### The biaxial strain in the (001) plane at which Si2GeSn (P-4m2) reaches a given volume per atom

The question here is what biaxial strain in the (001) plane brings the volume per atom of Si2GeSn (P-4m2) to 25.33 Å³, within 0.05 Å³. Runs with PBE in GPAW are used to find it. The settings covered by the runs are -1.5, -0.75, 0, +0.75 and +1.5 %. No other settings can be checked with this data.

The first run, at 0 %, gives 24.90 Å³. At this point the value is too low. The search continues on the side given by the fact that stretching a crystal usually gives it more volume, which leads to +0.75 % and a result of 25.13 Å³.

Following a straight line through the two most recent runs, the target would be met at roughly +1.40 %. At +1.5 %, the nearest setting, the result is 25.35 Å³. Since this falls within the tolerance, the search is complete.